### Tuning the volume per atom of RuSnAs2 (R3m) by pressure

Goal: the pressure at which the volume per atom of RuSnAs2 (R3m) reaches 24.1 Å³, within 0.1 Å³. Calculations use PBE in VASP. The choice is limited to 0, 0.5, 1 and 2 GPa. Runs at other settings are not possible.

Run 1, at 0 GPa: 24.8 Å³. Current value: too high. Since pressure lowers the volume per atom, the search moves toward 0.5 GPa. The run at 0.5 GPa gives 24.6 Å³.

Drawing a straight line through the two latest runs points to about 1.75 GPa. So the next run is at 2 GPa, which gives 24.1 Å³. This lies within the tolerance. The search ends.